### Share of P replaced by As needed for a chosen lattice parameter c in Mg2PBr (P-6m2)

At what share of P replaced by As does the lattice parameter c of Mg2PBr (P-6m2) reach 5.4372 Å, within 0.0070 Å? Calculations with AM05 in SIESTA 5.4.2 were used to find out. Calculations are available only at the following settings: 0, 33.3, 66.7 and 100 %.

The first run, at 100 %, gives 5.4903 Å. The first run sat at one end of the available settings and its value came out too high. That leaves only the settings on one side, so the next run uses 33.3 %, which gives 5.4210 Å. The target lies between the results at 33.3 % and 100 %, so the next run is at 66.7 %, between the two. It gives 5.4546 Å. Here the available settings are simply too coarse. The target of 5.4372 Å falls between neighbouring settings 33.3 % and 66.7 %, and neither result is within the tolerance. Interpolating in a straight line gives about 49 %. The closest actual result is 5.4210 Å, for 33.3 %.